To locate the biaxial strain in the (100) plane giving a band gap of 5.75 eV (within 0.02 eV) for Si2N2O (Cmc2_1), a series of r2SCAN calculations was run in VASP 6.6.1. The grid of settings comprised -1, 0, +1 and +2 % only.

Starting at 0 %, we obtained 5.63 eV.

Since the value was below the target and one run gave no indication of direction, a second calculation was performed at -1 %, yielding 5.74 eV.

The result met the target of 5.75 eV within the tolerance, so no further runs were made.